### Search for a specified minimum direct gap in crystals of space group P2_1/c

This section identifies which of 15 crystals of space group P2_1/c reaches a minimum direct gap of 2.4 eV to within 0.1 eV. Each candidate is calculated in turn with LDA in Quantum ESPRESSO. Structural relaxation had been carried out with PBEsol before the present calculations. The table below gives the known mean atomic mass for every candidate.

```
candidate  mean atomic mass (u)
LiBO2                        12
RuSbTe                      117
LiSe2C                       44
CaLa2TiO6                    46
CaLa2HfO6                    59
PdPtSe4                     103
WTeO6                        51
SnSiO4                       35
RuSbS                        85
HfO2                         70
La2ZrPbO6                    67
NaCO2                        17
NbNO                         41
BaLa2ZrO6                    60
PtI2                        150
```

For crystals of space group P2_1/c, earlier results indicate that the minimum direct gap is mostly smaller where the mean atomic mass is higher. This trend guides the search.

As the first candidate, LiBO2 has a minimum direct gap of 5.5 eV. Being above the target, the result calls for a higher mean atomic mass. The next candidate, RuSbS at 85 u, gives 1.1 eV. From the last two results, a linear estimate suggests a mean atomic mass of about 63 u. Among the remaining crystals, BaLa2ZrO6 (60 u) is closest, and its value is 2.4 eV. This matches the target of 2.4 eV, so the search ends with this crystal.